### Target bulk modulus for Si3Ge3N8 (R-3m): scan of share of Si replaced by Sn

At which share of Si replaced by Sn does the bulk modulus of Si3Ge3N8 (R-3m) reach 199.08 GPa within 4.00 GPa? Determined by calculations with PBE in the unnamed code. Only the settings 0, 33.3, 66.7 and 100 % are available for runs.

First run at 100 % gives 179.93 GPa. With the value from the extreme setting too low, the search moves inward to 33.3 %, which gives 225.74 GPa.

By a straight line through the last two runs, the target lies at about 72 %. Run at 66.7 %, the nearest available: 201.43 GPa. That matches 199.08 GPa within tolerance, and the search stops here, after three runs.